The task is to find which of 10 crystals of space group P3m1 that contain sulfur has a band gap of 2.935 eV, within 0.090 eV. For this, the band gap of one candidate after another is calculated with TASK, using GPAW. A different method, PBE, had been used to relax the crystal structures before these calculations were made.

For all candidates, the mean atomic mass is known in advance. It is given in the table below.

| candidate | mean atomic mass (u) |
|---|---|
| Cd6TeSe2S3 | 88.02 |
| Zn3CdS4 | 54.60 |
| Cd2SeS | 83.96 |
| Zn2SeS | 60.45 |
| Mg2SeS | 39.91 |
| Zn6Te2SeS3 | 68.55 |
| Zn2TeS | 72.60 |
| Zn2CdSeS2 | 64.38 |
| MgZnSeS | 50.18 |
| Zn2HgSeS2 | 79.07 |

Earlier results for crystals of space group P3m1 that contain sulfur show that those with a higher mean atomic mass mostly have a smaller band gap. This is used to guide the choice of the next candidate.

1. The first candidate is MgZnSeS, for which a band gap of 3.302 eV is obtained.
2. A higher mean atomic mass should bring the value down, so Zn3CdS4 is chosen, with 54.60 u. Its result is 3.049 eV.
3. If a straight line is drawn through the last two results, the target is expected at a mean atomic mass of about 56.59 u. The closest candidate left is Zn2SeS (60.45 u), for which 2.994 eV is obtained.

This result lies within the tolerance, and the search among the crystals is stopped here after three runs.